Target: effective hole mass of Al2InF9 (P4/mmm) equal to 2.775 mₑ (tolerance 0.005 mₑ). Varied: pressure. Method: LDA, CP2K. Calculations are available only at 0, 1.5, 3 and 6 GPa.

The first run, at 6 GPa, gives 2.676 mₑ. Result of the first run, at an extreme setting: too low. Settings on one side are therefore excluded, and 1.5 GPa is run next. It gives 2.753 mₑ. A straight line through the last two runs reaches the target at about 0.2 GPa. The nearest available setting is 0 GPa, which gives 2.776 mₑ. This is within the tolerance, and the search ends.

Table of runs, in the order performed:

```
pressure (GPa)  hole mass (mₑ)
6                        2.676
1.5                      2.753
0                        2.776
```